I search for the biaxial strain in the (0001) plane at which the density of GaN (wurtzite) comes to 6.407 g/cm³, accepting a deviation of 0.010 g/cm³. Each run is a PBEsol calculation in VASP 6.6.1. The settings available to me are -3, -2, -1 and 0 %, and nothing in between.

Starting at 0 %, I get 6.120 g/cm³. -1 % is the next setting I try, because the value is too low and stretching a crystal usually lowers its density. It yields 6.214 g/cm³. I draw a straight line through the last two results. It meets the target near -3.1 %, so I run at -3 %, the closest setting, and get 6.411 g/cm³. This satisfies the tolerance, so no further run is needed.